Search over biaxial strain in the (001) plane for the target in-plane stress of SnPbTeS (Pmm2)

This entry tracks a search for the biaxial strain in the (001) plane that brings the in-plane stress of SnPbTeS (Pmm2) to -1.1 GPa, within 0.1 GPa, using LDA calculations in GPAW. Calculations are available only at the following settings: -1, -0.5, +0.5 and +1 %.

A first calculation at +0.5 % yields 0.5 GPa. The value so far is too high. Since more stretching needs more tensile stress, the next setting to try is -0.5 %, which gives -0.5 GPa. A straight-line estimate through the last two runs lands at about -1.10 %. Since -1 % is the nearest available setting, that was run next, giving -1.0 GPa. That meets the target within the tolerance, which ends the search after three runs.